We want to find the share of Te replaced by S at which the maximum zone-centre vibration frequency of ZnTe (zinc blende) comes to 274 cm⁻¹, to within 5 cm⁻¹, and use PBE+U+D3(BJ) calculations in the unnamed plane-wave code for this purpose. It is worth keeping in mind that the runs are limited to a fixed set of settings, namely 0, 25, 50, 75 and 100 %.

The first run, at 75 %, gives 292 cm⁻¹.

This value lies above the target. One run alone does not tell us in which direction to go, so we try 25 % next and obtain 263 cm⁻¹.

From a straight line through the two latest points, the target should lie near 44 %. The closest setting available, 50 %, yields 275 cm⁻¹.

The result therefore meets the target of 274 cm⁻¹ within the tolerance, and we end the search.